The strain along [010] under uniaxial stress is sought at which SiGe5Sn4 (Imm2) has a density of 5.18 g/cm³, to within 0.01 g/cm³. The density is calculated with MACE-MPA-0 using MACE 0.3.16. Runs can be performed at -1.5, 0, +1.5 and +3 %, and at no other setting.

At 0 %, the first run yields 5.24 g/cm³.

It is known that stretching a crystal usually lowers its density. As the value was too high, the search moved to +3 %, and the result was 5.18 g/cm³.

This meets the target within the tolerance. In total, two runs were needed.